### Search over biaxial strain in the (0001) plane for a target maximum atomic spin moment in Ti2VSnSe8 (P-3m1)

Using PBE+D3(BJ) in GPAW 26.7.0, the biaxial strain in the (0001) plane is varied until the maximum atomic spin moment of Ti2VSnSe8 (P-3m1) lies within 0.01 μB of 0.94 μB. Runs are possible at -3.6, -2.4, -1.2 and 0 % only, so the answer has to be one of these settings.

The first run, at -2.4 %, gives 1.08 μB. The result lies above the target. To find out which way to move, the next run is made at 0 %, which gives 1.19 μB. Reversing direction, the next run is made at -3.6 % and gives 0.94 μB. This is within the tolerance, and the search ends after three runs.